Using PET-OMAD-S+D3(BJ) in UPET, we go through 13 crystals of four elements one by one, looking for an elastic constant C12 of 136.8 GPa within 4.0 GPa.

Earlier calculations give the mean nearest-neighbour distance of each candidate, listed below.

| candidate | structure | mean nearest-neighbour distance (Å) |
|---|---|---|
| Mg4SiSn3N8 | P3m1 | 1.932 |
| AlGaInP3 | P3m1 | 2.366 |
| Al4B3As6N | R3m | 2.085 |
| AsPTe2Se | R3m | 2.710 |
| AlCuSi2N4 | I-4 | 1.796 |
| BiSbTe2S | R3m | 2.924 |
| Sc2AlGa2N5 | R3m | 2.116 |
| MgZn5Te3Se3 | P3m1 | 2.488 |
| Y3Sc2InN6 | P-3m1 | 2.310 |
| Y2Al2In3N7 | R3m | 2.244 |
| SrCaAsBr | P4/mmm | 2.993 |
| Al4GaInN6 | R3 | 1.906 |
| Mg2ZnCdSe4 | P3m1 | 2.502 |

Earlier results for crystals of four elements show that those with a larger mean nearest-neighbour distance mostly have a lower elastic constant C12, which helps choose where to look next. To start, we calculate BiSbTe2S and get 29.5 GPa. Too low a value calls for a smaller mean nearest-neighbour distance. The candidate Sc2AlGa2N5, with 2.116 Å, is calculated next and gives 126.3 GPa. The linear estimate from the last two results is a mean nearest-neighbour distance of about 2.028 Å. We take Al4B3As6N, at 2.085 Å the nearest one left, and get 54.5 GPa. This time the rule of thumb did not hold: Al4B3As6N took us further from the target. So the mean nearest-neighbour distance is not all that matters here. The search goes on. As the result is too low, AlCuSi2N4 is taken next, its mean nearest-neighbour distance of 1.796 Å being smaller. The calculation gives 193.5 GPa. Following a straight line through the two latest results, we aim for a mean nearest-neighbour distance of about 1.914 Å. That points to Al4GaInN6 (1.906 Å), which gives 135.7 GPa. This crystal meets the requirement, which finishes the search after five runs.